**Finding the biaxial strain in the (001) plane for a target density in YAl3N4 (Cmmm)**

At which biaxial strain in the (001) plane does the density of YAl3N4 (Cmmm) come to 4.719 g/cm³, within 0.020 g/cm³? This is answered with calculations in VASP, using PBE. Calculations are available only at -1.5, 0, +1.5 and +3 %.

The search starts at 0 %. The result is 4.626 g/cm³. The current value is too low. From physics, stretching a crystal usually lowers its density. The search therefore moves to -1.5 %. This run gives 4.732 g/cm³. This is within the tolerance of the target. The search stops here. Between the runs, the value would be exactly 4.719 g/cm³ at about -1.32 %, by interpolation.